Selecting from elemental crystals by their Debye temperatures

The search concerns 9 elemental crystals, and the goal is a Debye temperature of 477.6 K, within 10.0 K. With r2SCAN+rVV10 in VASP 6.6.1, the candidates are calculated one at a time.

For every candidate the mean nearest-neighbour distance is already known from earlier calculations. The table below collects these values.

| candidate | structure | mean nearest-neighbour distance (Å) |
|---|---|---|
| Au | fcc | 2.91 |
| Sn | diamond | 2.83 |
| Ni | hcp | 2.44 |
| Pd | fcc | 2.76 |
| Ta | bcc | 2.86 |
| Si | diamond | 2.35 |
| Ge | diamond | 2.45 |
| Pt | fcc | 2.78 |
| Mo | bcc | 2.73 |

Earlier results for elemental crystals show that those with a larger mean nearest-neighbour distance mostly have a lower Debye temperature. This trend guides the choice of candidates.

1. The first candidate is Ge, whose Debye temperature comes out at 373.5 K.
2. With the last value too low, Si is taken next, as its mean nearest-neighbour distance (2.35 Å) is smaller. The calculation yields 659.9 K.
3. Fitting a straight line to the last two results gives about 2.41 Å as the mean nearest-neighbour distance for the target. With 2.44 Å, Ni is the nearest candidate left, and it comes out at 481.6 K.

This crystal is the one sought, and the search ends after three runs.